At which biaxial strain in the (11-20) plane does the mean nearest-neighbour distance of MgB2 (P6/mmm) reach 1.9962 Å, within 0.0020 Å? PBEsol calculations in the unnamed plane-wave code are used to find out. Calculations are available only at -2.4, -1.6, -0.8 and 0 %.

At −1.6 %, the first calculation yields 1.9823 Å. The search moves to 0 %, because the value is too low and stretching a crystal usually moves its atoms apart. The result there is 2.0086 Å. The last two runs, joined by a straight line, point to about −0.75 %. At −0.8 %, the nearest setting available, the result is 1.9958 Å. That matches the target of 1.9962 Å within the tolerance, and the search stops here.